Question: at which share of Zr replaced by Ti does the band gap of Zr3HfO8 (I-42m) reach 2.93 eV, within 0.09 eV? Calculations with r2SCAN+rVV10 in VASP are used to find out. Structures used here were first relaxed at the PBEsol level. We can set up runs at 0, 33.3, 66.7 and 100 % and at no other setting.

Run 1, at 66.7 %, yields 3.62 eV. Too high so far, and one run does not show which way to go. A second run at 0 % gives 4.69 eV. The last step went the wrong way. On the other side, at 100 %, the value is 2.94 eV. That is within the tolerance of the target, so the search stops here.

Below are the runs, in the order they were done.

<table>
<tr><th>share replaced (%)</th><th>band gap (eV)</th></tr>
<tr><td>66.7</td><td>3.62</td></tr>
<tr><td>0</td><td>4.69</td></tr>
<tr><td>100</td><td>2.94</td></tr>
</table>